This search concerns 14 crystals of space group Cm that contain boron, of which one with a density of states near the Fermi level within 0.030 states/eV per atom of 0.706 states/eV per atom is to be found. Each candidate is evaluated separately in Quantum ESPRESSO with PBEsol.

Known values of the mean atomic mass for all candidates are given in the following table.

| candidate | mean atomic mass (u) |
|---|---|
| FeCo2NiB2 | 42.34 |
| AlBPN | 20.69 |
| MnFe2CoB2 | 41.20 |
| AlB4Sb2N3 | 35.58 |
| AlB2PN2 | 17.93 |
| AlB4P2N3 | 17.42 |
| AlB4As2N3 | 26.21 |
| GaBSbN3 | 40.72 |
| MnCoPt2B2 | 87.61 |
| B4PN3 | 14.53 |
| MnCoNi2B2 | 42.15 |
| GaBPN | 31.38 |
| AlB3AsN3 | 22.04 |
| InBPN | 42.65 |

For crystals of space group Cm that contain boron, earlier results indicate that the density of states near the Fermi level is mostly higher where the mean atomic mass is higher. The candidates are chosen on this basis. Starting with AlB2PN2, a value of 0.102 states/eV per atom was obtained. To bring the value up, the next pick had a higher mean atomic mass. It was InBPN, whose mean atomic mass was 42.65 u, and the result was 0.175 states/eV per atom. Being below the target, the result points to a higher mean atomic mass. For MnCoPt2B2 (mean atomic mass 87.61 u), the calculation gave 0.723 states/eV per atom. This is within the tolerance of the target, so this crystal is the one sought, and the search was ended after three runs.